# InAg2 (R3m): finding the right thickness of a film with (11-20) faces for a target work function

Looking for the thickness of a film with (11-20) faces that puts the work function of InAg2 (R3m) at 4.481 eV to within 0.020 eV, using r2SCAN calculations in GPAW 26.7.0. The structures used here were relaxed with LDA first. The available settings are limited to 4.5, 6.1, 7.6 and 9.1 Å, and the answer must be sought among these.

We started at 9.1 Å and got 4.110 eV. First run was at the edge of the available settings, and the value fell short. That leaves only settings on one side to try. Running 6.1 Å next: 4.145 eV. That moved toward the target but fell short, so a run further on at 4.5 Å gives 4.467 eV. That is within the tolerance, so the search stops here after three runs.